At what pressure does ZrHfO4 (Pc) have a minimum direct gap of 5.596 eV, within 0.030 eV? This is determined by calculation, using HSE03 in VASP 6.6.1. The geometries used here are those obtained from an earlier relaxation with PBEsol. Calculations can only be run at the following settings: 0, 2.5, 5, 7.5 and 10 GPa.

A first calculation at 0 GPa yields 5.188 eV. Because the first setting was at the edge of the range and its value was too low, the remaining settings all lie in one direction. 5 GPa follows and returns 5.417 eV. On a linear estimate the target lies at roughly 8.9 GPa, so the next run was at 10 GPa. It gives 5.757 eV. A straight line through the last two runs suggests 7.6 GPa. The nearest setting that can be used is 7.5 GPa, giving 5.606 eV. That is close enough to the target, and the search stops at this point.